**Setting share of Te replaced by Se to reach a given lattice parameter b in Bi4AsTe4Br (C2/m)**

Task: find the share of Te replaced by Se at which the lattice parameter b of Bi4AsTe4Br (C2/m) reaches 4.23 Å, within 0.01 Å. Calculations with PBE+D3(BJ) in GPAW 26.7.0. Runs are available only at 0, 25, 50, 75 and 100 %.

The first calculation, at 100 %, gives 4.15 Å.

Result of the first run is below the target. That run already sat at the limit of the range, so the search can only move one way. 75 % gives 4.19 Å.

A line through the last two results gives about 50 %. Nearest setting is 50 %, result 4.23 Å.

This is within the tolerance around the target of 4.23 Å, so the search ends here after three runs.